**Matching a target band gap among crystals of four elements**

The target was a band gap of 0.86 eV, within 0.10 eV, among 8 crystals of four elements. Each candidate was calculated separately with G0W0@PBEsol in VASP 6.6.1. Structural relaxation had been carried out earlier with a different method, PBEsol. The candidates and their known values of mean atomic mass were as follows.

```json
[
  {"candidate": "Rb2InAgF6 (Fm-3m)", "mean atomic mass (u)": 50.8},
  {"candidate": "LaScAl2O6 (R32)", "mean atomic mass (u)": 33.4},
  {"candidate": "AlIn2SbP2 (Imm2)", "mean atomic mass (u)": 73.4},
  {"candidate": "Hf2SiGeO8 (P2/m)", "mean atomic mass (u)": 48.8},
  {"candidate": "AlGa4InP6 (R3)", "mean atomic mass (u)": 50.5},
  {"candidate": "Ba2HfTiO6 (Fm-3m)", "mean atomic mass (u)": 59.7},
  {"candidate": "KLaTi2O6 (I-42m)", "mean atomic mass (u)": 37.0},
  {"candidate": "MgCdHgSe3 (P3m1)", "mean atomic mass (u)": 95.7}
]
```

For crystals of four elements, earlier results showed that the band gap was mostly smaller where the mean atomic mass was higher. The search made use of this.

First, AlGa4InP6 was calculated, giving 2.06 eV.

The value lay above the target. AlIn2SbP2, with a higher mean atomic mass of 73.4 u, was calculated next and gave 0.87 eV.

The target was met by AlIn2SbP2, at 0.87 eV, after two runs.